The task is to pick, from 8 crystals that contain molybdenum, the one whose density of states near the Fermi level is 0.77 states/eV per atom within 0.03 states/eV per atom. We work through the candidates one by one, using BLYP in Quantum ESPRESSO 7.5. The geometry of each crystal comes from an earlier relaxation with r2SCAN, a separate method.

Here is the mean atomic mass of each candidate, known before the search begins.

```
candidate          mean atomic mass (u)
WMoO6 (P4/mmm)                    46.97
ReMoO6 (P4/mmm)                   47.27
WMo3 (P2/m)                      117.92
TiIr3Ru3Mo (P4mm)                127.96
TiMo3N2 (Imm2)                    60.62
MoSiGe (Fdd2)                     65.55
TiNi3Ru3Mo (P4mm)                 77.89
TiCo3Ru3Mo (P4mm)                 77.98
```

A useful pattern from earlier results: among crystals that contain molybdenum, a higher mean atomic mass mostly comes with a higher density of states near the Fermi level. We will use this as a guide.

To begin, we take TiCo3Ru3Mo, which gives 1.15 states/eV per atom. To bring the value down toward the target, we try WMoO6, with a lower mean atomic mass of 46.97 u. The result is 0.15 states/eV per atom. If the mean atomic mass and the result were linked by a straight line, the target would sit at about 66.20 u. We choose MoSiGe, whose mean atomic mass of 65.55 u is closest, and get 0.29 states/eV per atom. To bring the value up toward the target, we try TiNi3Ru3Mo, with a higher mean atomic mass of 77.89 u. The result is 0.79 states/eV per atom. This lies within the tolerance, so the search ends with this crystal.